Here the task is to find, among 13 crystals of space group R3, a crystal with a minimum direct gap of 3.56 eV, within 0.10 eV. The minimum direct gap is calculated in GPAW 26.7.0 with PBE, candidate by candidate. The crystal structures had been relaxed beforehand with PBEsol.

The mean atomic mass of each candidate is already known and is listed below.

\begin{tabular}{lr}
\hline
candidate & mean atomic mass (u) \\
\hline
Li2BiAsO6 & 39.38 \\
ScAl2InO6 & 30.97 \\
YAl3O6 & 26.58 \\
Li7VO6 & 13.97 \\
ScGaIn2O6 & 44.03 \\
Zn2GePbO6 & 50.66 \\
Zn2SiSnO6 & 37.35 \\
Na2ZrMoO6 & 32.91 \\
Ga5InP6 & 54.11 \\
Sn3TeSe3S2 & 87.20 \\
Zr3Ge3N8 & 43.12 \\
Li2ZrWO6 & 38.49 \\
ZnCdSn2O6 & 51.12 \\
\hline
\end{tabular}

For crystals of space group R3, previous results indicate that the minimum direct gap is mostly smaller where the mean atomic mass is higher. The search uses this to select candidates.

The calculation for the first candidate, Zr3Ge3N8, yields 2.39 eV. To raise the value, a crystal with a lower mean atomic mass is needed. ScAl2InO6, with 30.97 u, gives 3.59 eV. This crystal is therefore the one sought, and the search ends.